The minimum direct gap of Li8ZrO6 (R-3) is to be brought to 5.211 eV, within 0.005 eV, by choosing the shear strain between [11-20] and [1-100]. PBEsol calculations in Quantum ESPRESSO 7.5 are used. The possible settings are 0, +1.8, +3.6 and +5.4 %. Values between them were not calculated.

At +5.4 %, the first result is 5.105 eV. A result that is too low at an extreme setting leaves settings on one side only. The search therefore continued with +1.8 %. This run gave 5.181 eV. A linear estimate from the last two runs puts the target near +0.4 %. The closest setting is 0 %, which gives 5.210 eV. This is within the tolerance, and the search ended.